To find the biaxial strain in the (001) plane at which the strain normal to the plane of W4Te7Se (Pm) is 3.6 %, within 0.3 %, I ran a series of calculations with LDA in SIESTA. I should add that I can only run the calculations at -3, -1.5, +1.5 and +3 % and at nothing in between.

The first run, at +3 %, gave -3.2 %. The value so far was too low, and since a crystal that is stretched in a plane usually gets thinner across it, the next setting had to lie on the side that corrects this. I chose +1.5 %, which gave -1.8 %. A linear estimate from the last two runs gives roughly -4.3 %, and since -3 % is the nearest available setting, I ran that and obtained 3.6 %. Since this lies within the tolerance, the search was complete after three runs.